Here we're looking for the biaxial strain in the (0001) plane that gives Na2WSnO6 (R-3) an in-plane stress of -4.4 GPa, within 0.4 GPa. The calculations are done with PET-OMAD-S in UPET. Keep in mind that the choices are -1.5, -0.75, +0.75 and +1.5 %. We can't do a run at any other setting.

First try: +0.75 %, which gives 2.0 GPa. The value so far is too high, and we know that more stretching needs more tensile stress. That points us to -1.5 %, which gives -4.3 GPa. That lands inside the tolerance around the target of -4.4 GPa, so we stop.